A volume per atom of 20.25 Å³, within 0.40 Å³, is to be found among 12 crystals that contain copper. Calculations with LDA in VASP 6.6.1 are carried out for one candidate at a time. The candidates are listed below together with their mean atomic mass, which is already known.

| candidate | structure | mean atomic mass (u) |
|---|---|---|
| Al2Cu | P4/mmm | 39.17 |
| ZrCu5 | F-43m | 68.16 |
| ZrCu | zinc blende | 77.39 |
| SrCu2As2 | I4/mmm | 72.91 |
| Al3Cu | P4/mmm | 36.12 |
| InCu2 | P6_3/mmc | 80.64 |
| NbCu | rock salt | 78.23 |
| Cu3O2 | I4/mmm | 44.53 |
| CuO | WC type | 39.77 |
| InCu | NiAs type | 89.18 |
| AlCu3 | Cu3Au type | 54.41 |
| In3Cu | R-3m | 102.00 |

Earlier results for crystals that contain copper show that those with a higher mean atomic mass mostly have a larger volume per atom. This is used to guide the choice of candidates. The first candidate is AlCu3, for which a volume per atom of 11.61 Å³ is obtained. A crystal with a higher mean atomic mass is needed because the last value is too low. The choice falls on In3Cu (mean atomic mass 102.00 u), which gives 20.31 Å³. With this, the crystal that was sought has been found.